Among 12 crystals of space group Imma, the aim was a bulk modulus of 66.36 GPa to within 5.00 GPa. Each candidate was calculated in turn with PBE in the unnamed plane-wave code. From earlier calculations, the candidates had the following values of volume per atom:

| candidate | volume per atom (Å³) |
|---|---|
| ZrPtS4 | 21.86 |
| YAlO3 | 10.40 |
| ZnCdGeS4 | 20.86 |
| La2ZrHfO7 | 14.49 |
| Mg2SnO4 | 11.95 |
| MgZnSnO4 | 11.82 |
| ZrHfSi2S2 | 16.96 |
| FeCoSi4 | 12.93 |
| CrAlCdS4 | 19.71 |
| ZnCdSiS4 | 19.91 |
| ScInN2 | 12.28 |
| TiNbN2 | 10.22 |

The choice was guided by earlier results for crystals of space group Imma: a larger volume per atom mostly went with a lower bulk modulus.

First, FeCoSi4 was calculated and gave 177.25 GPa. The value exceeded the target, so we moved to a larger volume per atom and took CrAlCdS4 (19.71 Å³), which gave 80.63 GPa. A straight line through the last two results put the target at a volume per atom of about 20.71 Å³. Of those left, ZnCdGeS4 came nearest, at 20.86 Å³, and gave 67.39 GPa. With this result the crystal was identified, and the search was complete.